The question is what biaxial strain in the (110) plane brings the mean nearest-neighbour distance of Zn2SeS (P-4m2) to 2.384 Å, give or take 0.001 Å. It is settled by Stillinger-Weber calculations in LAMMPS. No setting other than -1.5, -0.75, 0, +0.75 and +1.5 % can be run.

Starting at 0 %, the value comes out at 2.389 Å.

So far the result is too high. It is known that stretching a crystal usually moves its atoms apart. The search therefore moves to -1.5 %, which gives 2.379 Å.

On a linear estimate the target lies at about -0.75 %. The nearest setting that can be used is -0.75 %. It gives 2.384 Å.

This lies close enough to the target of 2.384 Å, and the search stops after three runs.